### Screening crystals that contain gallium by minimum direct gap

Which of 16 crystals that contain gallium has a minimum direct gap of 0.648 eV, within 0.080 eV? To answer this, r2SCAN+D3(BJ) calculations in VASP were run for one candidate at a time. Values of mean nearest-neighbour distance for all candidates were available from earlier calculations and are tabulated below.

```json
[
  {"candidate": "Ga3InS4 (P3m1)", "mean nearest-neighbour distance (Å)": 2.38},
  {"candidate": "GaB3PN3 (P3m1)", "mean nearest-neighbour distance (Å)": 1.68},
  {"candidate": "GaBN2 (P-6m2)", "mean nearest-neighbour distance (Å)": 1.69},
  {"candidate": "Ga3InSe4 (Cm)", "mean nearest-neighbour distance (Å)": 2.47},
  {"candidate": "GaSeBr7 (Pc)", "mean nearest-neighbour distance (Å)": 2.34},
  {"candidate": "GaInS2 (P6_3mc)", "mean nearest-neighbour distance (Å)": 2.43},
  {"candidate": "GaInAsP (P3m1)", "mean nearest-neighbour distance (Å)": 2.46},
  {"candidate": "AlGa2In3Se3S3 (Cm)", "mean nearest-neighbour distance (Å)": 2.48},
  {"candidate": "GaTlS2 (P-6m2)", "mean nearest-neighbour distance (Å)": 2.47},
  {"candidate": "Al2GaP3 (P3m1)", "mean nearest-neighbour distance (Å)": 2.36},
  {"candidate": "GaIn3Te4 (Pm)", "mean nearest-neighbour distance (Å)": 2.73},
  {"candidate": "Ga8Te3Se5 (P3m1)", "mean nearest-neighbour distance (Å)": 2.48},
  {"candidate": "Ga4In2Se3S3 (Cm)", "mean nearest-neighbour distance (Å)": 2.41},
  {"candidate": "Ga2In2Se3S (Cm)", "mean nearest-neighbour distance (Å)": 2.51},
  {"candidate": "Al2Ga2Se3S (P3m1)", "mean nearest-neighbour distance (Å)": 2.42},
  {"candidate": "GaN5O14 (I-4)", "mean nearest-neighbour distance (Å)": 1.27}
]
```

Among crystals that contain gallium, a larger mean nearest-neighbour distance had mostly gone with a smaller minimum direct gap in earlier results. The search used this as a guide, within crystals that contain gallium only.

1. Candidate 1, GaTlS2, gave a minimum direct gap of 0.732 eV.
2. Above target, so the search moved to a larger mean nearest-neighbour distance: AlGa2In3Se3S3 (2.48 Å) gave 1.268 eV.
3. The rule of thumb failed for AlGa2In3Se3S3, whose result lay further from the target. The mean nearest-neighbour distance was therefore not the whole story, and the search proceeded. Since the value exceeded the target, GaIn3Te4 was chosen for its larger mean nearest-neighbour distance of 2.73 Å. Its result was 0.597 eV.

After three runs, GaIn3Te4 gave 0.597 eV, meeting the target of 0.648 eV.